Finding the thickness of a film with (110) faces that gives AlAs (zinc blende) a desired ionisation energy

Suppose we need the ionisation energy of AlAs (zinc blende) to be 5.300 eV, within 0.002 eV. Calculations with PBE in Quantum ESPRESSO tell us which thickness of a film with (110) faces achieves this. Calculations are available only at the following settings: 4.1, 10.1, 16.2 and 22.3 Å.

At 4.1 Å, the first run gives 5.622 eV. Starting at the limit of the range, the first run gave too high a value. The remaining settings all lie on one side of it. Of these, 10.1 Å comes next. Its run gives 5.310 eV. Since the last step helped but fell short, we take a further step to 22.3 Å, which gives 5.301 eV. Since this agrees with 5.300 eV within the tolerance, the search is complete after three runs.